Picking a crystal from the crystals that contain tin by its minimum direct gap

Using HSE03 in VASP, I compute the minimum direct gap of one candidate after another among 10 crystals that contain tin until one is at 5.119 eV to within 0.200 eV. Geometries: relaxed earlier with PBEsol, then kept fixed for these calculations. Candidates with their mean atomic mass, known in advance:

```
candidate          mean atomic mass (u)
SrTi2SnO6 (P4mm)                     40
Cs2SnI6 (Fm-3m)                     127
Si2GeSnO8 (P-4m2)                    31
SnO2 (I4_1/amd)                      50
TiSi2SnO8 (P-4m2)                    29
CdSnPbSe3 (P3m1)                    113
CeSnO4 (C2/c)                        54
Ba2TiSnO6 (Fm-3m)                    54
K2SnCl6 (Fm-3m)                      46
Ge3Sn3N8 (Pm)                        49
```

For crystals that contain tin, earlier results suggest that when the mean atomic mass is higher, the minimum direct gap is mostly smaller. That guides my next pick. For Cs2SnI6, the first candidate, the result is 0.537 eV. That falls short, so I went to a lower mean atomic mass with TiSi2SnO8 (29 u): 5.151 eV. Close enough to 5.119 eV. This is the one.